### Matching a target elastic constant C13 within crystals of three elements

The aim is to find, among 9 crystals of three elements, a crystal whose elastic constant C13 is within 5.00 GPa of 120.05 GPa. Each candidate is calculated in turn with PET-MAD-S 1.6 in UPET 0.3.1.

Previously calculated mean nearest-neighbour distances of the candidates are given in the table below.

```
candidate         mean nearest-neighbour distance (Å)
Ga5In3Sb8 (P3m1)                                 2.70
InPd5Sn (R3m)                                    2.66
Si7SnC8 (P3m1)                                   1.90
Ru4Si3Ge (R3)                                    2.39
Ta3NbC2 (P3m1)                                   2.19
Ag2BrF (R-3m)                                    2.60
LiAl2Cu (P-3m1)                                  2.47
HfMoC2 (P4/mmm)                                  2.23
ZrWN (P3m1)                                      2.18
```

Earlier results for crystals of three elements show that those with a larger mean nearest-neighbour distance mostly have a lower elastic constant C13, which guides the choice.

1. We start with ZrWN, whose elastic constant C13 comes out as 193.17 GPa.
2. Being too high, the result calls for a larger mean nearest-neighbour distance. LiAl2Cu, with 2.47 Å, gives -1.31 GPa.
3. A straight line through the last two results puts the target at a mean nearest-neighbour distance of about 2.29 Å. Of those left, HfMoC2 (2.23 Å) comes nearest and gives 117.44 GPa.

The target is met by HfMoC2, at 117.44 GPa, after three runs.